For SiGe2Sn3N8 (Pm), the question is which biaxial strain in the (100) plane brings the density to 5.442 g/cm³ within 0.009 g/cm³. Calculations with PET-MAD-S 1.6 in UPET were used to find out. Only a fixed set of settings was available for the calculations, namely -1.5, -0.75, 0, +0.75 and +1.5 %, so the answer has to be one of these.

At 0 %, the first calculation gives 5.391 g/cm³. It is known that stretching a crystal usually lowers its density. As the result up to this point was too low, this pointed towards −0.75 %, which gave 5.439 g/cm³. The result at −0.75 %, 5.439 g/cm³, meets the target of 5.442 g/cm³, and the search was complete after two runs.